The question was which share of Sc replaced by Zr brings the formation energy of ScRuP (P-62m) to -1.16 eV/atom, give or take 0.01 eV/atom. I answered it with PBE runs in VASP. We can only run it at 0, 33.3, 66.7 and 100 %.

I started at 100 %. That gave -1.13 eV/atom.

The first run used a setting at one end of the range, and its value was too high. So only settings on one side are left. Next I tried 66.7 %. It gives -1.14 eV/atom.

From the last two runs, a linear estimate gives roughly 0 %. So I ran 0 %, the nearest setting. That gave -1.19 eV/atom.

A linear estimate from the last two runs puts the target near 40 %. I used 33.3 %, the closest setting available. The result was -1.16 eV/atom.

This lies within the tolerance of the target. The search took four runs.